We seek the pressure at which HfSnO4 (Cmmm) has a minimum direct gap of 2.55 eV, within 0.01 eV. The calculations use WC in GPAW 26.7.0. The available settings are 0, 2.5, 5 and 7.5 GPa. No others can be used.

A run at 0 GPa comes first. It returns 2.31 eV. An extreme setting was tried first. The value there is too low. Only one direction is left open. Setting 2.5 GPa is run next. It yields 2.39 eV. The linear estimate from the last two runs is about 7.5 GPa. We run the nearest setting, 7.5 GPa. The result is 2.56 eV. That lies within the tolerance. The search took three runs.